We search for the biaxial strain in the (001) plane that brings the in-plane stress of MgO (rock salt) to −9.2 GPa within 0.8 GPa, using PET-OMAD-S in UPET 0.3.1. We can run calculations only at -2.4, -1.2, +1.2 and +2.4 %.

Starting at −1.2 %, the result is −4.3 GPa.

The current result is too high, and more stretching needs more tensile stress. The search therefore tries −2.4 % next and obtains −9.2 GPa.

This lies within the tolerance around the target of −9.2 GPa, so the search stops after two runs.